To find which of 15 crystals that contain lithium has a band gap of 3.54 eV, within 0.20 eV, we run WC calculations in SIESTA on one candidate at a time. The structures themselves were relaxed with PBEsol, not with the method used for the values. Here are the candidates with their known mean atomic mass:

| candidate | mean atomic mass (u) |
|---|---|
| LiBiO3 (R-3c) | 52.78 |
| LiIO3 (P6_3) | 36.37 |
| LiAlNi4Se8 (F-43m) | 64.32 |
| SrLi2SiO4 (P3_121) | 24.20 |
| Na3LiAgBr2Cl3 (Imm2) | 44.99 |
| Li16Ta2P8O (R-3) | 27.29 |
| NaLiTaNbO6 (R3) | 39.98 |
| Li16Ta2N8O (R-3) | 22.26 |
| Li2Ag (P6/mmm) | 40.58 |
| LiMn4AlSe8 (F-43m) | 63.25 |
| Li16Ta2As8O (R-3) | 40.31 |
| Li8GeO6 (P6_3cm) | 14.94 |
| LiSiNO (Pca2_1) | 16.26 |
| Li2TaNbO6 (Fm-3m) | 38.37 |
| BaLi2Ga2 (I4/mmm) | 58.13 |

For crystals that contain lithium, earlier results suggest that the band gap is mostly smaller when the mean atomic mass is higher. We let this guide the search.

First comes BaLi2Ga2: 0.00 eV.

Since the value is too low, the next candidate has a lower mean atomic mass: Li16Ta2P8O with 27.29 u, giving 1.78 eV.

Too low. We pick a crystal with a lower mean atomic mass, Li8GeO6 (14.94 u), and get 3.63 eV.

So this is the crystal we wanted, found after three runs.